We want a crystal with a maximum zone-centre phonon frequency without LO shift of 289 cm⁻¹, to within 20 cm⁻¹, from a list of 9 crystals of space group P-42m that contain phosphorus. The calculations, with PBE in VASP, go one candidate at a time.

Here is the mean nearest-neighbour distance for each candidate, as found in earlier calculations.

```
candidate  mean nearest-neighbour distance (Å)
Al2GaInP4                               2.4139
Ga4Sb2AsP                               2.5116
B4Sb2AsP                                2.0957
In4SbAs2P                               2.6668
Al4Sb2AsP                               2.5086
In4SbAsP2                               2.6516
B4SbAs2P                                2.0638
Al4SbAs2P                               2.4732
Ga4SbAsP2                               2.4599
```

For crystals of space group P-42m that contain phosphorus, earlier results suggest a useful rule: where the mean nearest-neighbour distance is larger, the maximum zone-centre phonon frequency without LO shift is mostly lower. This helps decide which candidate to try.

The calculation for Al4Sb2AsP, the first candidate, gives 366 cm⁻¹. To bring the value down toward the target, we take In4SbAsP2, with a larger mean nearest-neighbour distance of 2.6516 Å. Its result is 278 cm⁻¹. This result is within the tolerance, and so this crystal is the answer to the search.